For PtSn2SeS5 (P3m1), the strain along [0001] under uniaxial stress is sought that gives a transverse strain of -0.10 %, with a tolerance of 0.01 %. All runs use PET-OMat-S+D3(BJ) in UPET. Only the settings -1, -0.5, +0.5 and +1 % are available for the calculations.

Starting at -0.5 %, the calculation yields 0.04 %. The current result is too high. It is known that a crystal that is stretched in one direction usually shrinks across it, so the search moves to +1 %, where the value is -0.10 %. The result agrees with the target of -0.10 % to within the tolerance, so the search is complete after two runs.